### Band gap of BaMg2Sb2 (P-3m1) as a function of pressure

Task: find the pressure that brings the band gap of BaMg2Sb2 (P-3m1) to 0.661 eV (tolerance 0.006 eV). Method: PBEsol, program: CP2K 2026.2. Runs can be carried out at 0, 1.5, 3 and 4.5 GPa and at no other setting.

At 3 GPa, the first run yields 0.644 eV.
Too low. To find the direction, a second run follows at 4.5 GPa, with the result 0.604 eV.
Wrong direction. The next run, at 1.5 GPa on the other side, gives 0.675 eV.
Result: no setting is within the tolerance. The target 0.661 eV is bracketed by the neighbours 1.5 GPa and 3 GPa, but both miss it. Closest: 1.5 GPa, with 0.675 eV. Linear estimate for the target: about 2.2 GPa.

The runs described above are listed below in the order in which they were made.

```
pressure (GPa),band gap (eV)
3,0.644
4.5,0.604
1.5,0.675
```